## Finding the right pressure for a chosen change in volume per atom in NdTaZnPbO6 (F-43m)

The question here is which pressure brings the change in volume per atom of NdTaZnPbO6 (F-43m) to −9.78 %, within 0.30 %. We answer it with PBE calculations in VASP 6.6.1. Only 5, 10, 15 and 20 GPa are available as settings for the runs.

At 5 GPa, the first calculation comes out at −3.06 %.

The opening run sat at one end of the range of settings, and its value was too high. With only one direction left to explore, we move to 15 GPa, which produces −7.92 %.

A straight line through the last two runs reaches the target at about 18.8 GPa. The nearest available setting is 20 GPa, which gives −9.92 %.

With this result inside the tolerance, the search is complete after three runs.